Finding a crystal with a chosen band gap among crystals that contain tin

Target: a band gap of 3.4 eV, within 0.1 eV. Candidates: 10 crystals that contain tin. I calculate them one by one with r2SCAN, in VASP.

Earlier calculations give the mean nearest-neighbour distance of each candidate:

```
candidate    structure  mean nearest-neighbour distance (Å)
GeSnSe2         Cmc2_1                                 2.64
Li2InSn        Heusler                                 2.93
ZrHfSn2O8         P422                                 2.03
TiSnO4            Pnc2                                 1.92
AgAu2Sn          F-43m                                 2.92
Ba4TiSn3S12       I4mm                                 2.56
AgAuSn8           P2/c                                 2.90
CsSnIBrCl         Pmmm                                 3.14
Ge4SnC5          I-4m2                                 2.01
Zn2SiSnSb4         I-4                                 2.65
```

Among crystals that contain tin, a larger mean nearest-neighbour distance has mostly gone with a smaller band gap in earlier results. This guides my choice. I start with Zn2SiSnSb4. Its band gap comes out at 0.6 eV. Below target. The next choice is TiSnO4, with a smaller mean nearest-neighbour distance of 1.92 Å, giving 3.5 eV. That is the crystal sought. I needed two runs to find it.